Calculations with PBEsol (CP2K) are used to find the pressure that brings the lattice parameter c of Co3RuSi8 (Cmmm) to 3.746 Å, within 0.003 Å. Calculations are available only at the following settings: 0, 2.5, 5 and 10 GPa.

An initial run at 2.5 GPa gives 3.764 Å. The current value is too high. Since pressure usually shortens the lattice parameters, the next run uses 10 GPa and gives 3.717 Å.

A linear fit to the two most recent results places the target near 5.4 GPa. At 5 GPa, the nearest setting available, the result is 3.747 Å. As this is within tolerance of the target value, no further runs are needed.